### Control of lattice parameter a in InP (zinc blende) by share of P replaced by Sb

This study identifies, by calculation, the share of P replaced by Sb required for the lattice parameter a of InP (zinc blende) to equal 6.2275 Å within 0.0300 Å. All runs use SCAN as implemented in VASP 6.6.1. The settings considered here are limited to 0, 25, 50, 75 and 100 %.

A first run is performed at 25 % and gives 6.0465 Å.

The value so far is below the target. To establish the direction of change, a second run is made at 50 %, returning 6.2089 Å.

The result agrees with 6.2275 Å to within the tolerance, so the search ends here, after two runs in total.